Among 12 crystals of space group P4mm, I looked for a minimum direct gap of 2.524 eV to within 0.060 eV, calculating one candidate at a time with PBEsol in CP2K 2026.2. Before choosing, it helps to look at the formation energy of the candidates, which earlier calculations have already supplied. The table below gathers them.

| candidate | formation energy (eV/atom) |
|---|---|
| PbZrO3 | −2.56 |
| SrCaTi2O6 | −3.25 |
| Ba2TiPbO6 | −2.47 |
| SrZrO3 | −3.35 |
| CaHf2PbO6 | −3.04 |
| ZrGeO3 | −2.34 |
| Ti2SnPbO6 | −2.39 |
| Sr2ZrSnO6 | −2.75 |
| KTaSO2 | −2.20 |
| CsNbO3 | −2.49 |
| NaTi2BiO6 | −2.44 |
| K3TaNb2O9 | −2.66 |

Earlier results for crystals of space group P4mm show that those with a higher formation energy mostly have a smaller minimum direct gap, and I used this to guide my choice.

1. I began with Sr2ZrSnO6 and got 2.843 eV.
2. Since the value is too high, I chose CsNbO3, with a formation energy of −2.49 eV/atom, which is higher. The result is 2.531 eV.

That value is what I was looking for, so the search ends with this crystal.